Our task is to find, among 10 crystals of space group P3m1 that contain phosphorus, a crystal whose volume per atom is 26.94 Å³, within 0.30 Å³. We use WC in SIESTA and calculate one candidate after another.

The table below lists the mean atomic mass of each candidate, which we already know.

| candidate | mean atomic mass (u) |
|---|---|
| Ga3AsP2 | 58 |
| Ga2SbP | 73 |
| GaIn2SbP2 | 81 |
| Al2SbP | 52 |
| GaSb2AsP2 | 75 |
| Ga2PN | 46 |
| In2SbP | 96 |
| Al2GaAsP2 | 43 |
| Al2GaP3 | 36 |
| Ga2InAs2P | 73 |

We can use a trend seen in earlier results for crystals of space group P3m1 that contain phosphorus. Those with a higher mean atomic mass mostly have a larger volume per atom, which tells us where to look. Our first candidate, In2SbP, gives 30.21 Å³. The value is above the target. We move to a lower mean atomic mass and pick GaIn2SbP2, with 81 u, which gives 26.89 Å³. That is the crystal we wanted. The search ends here.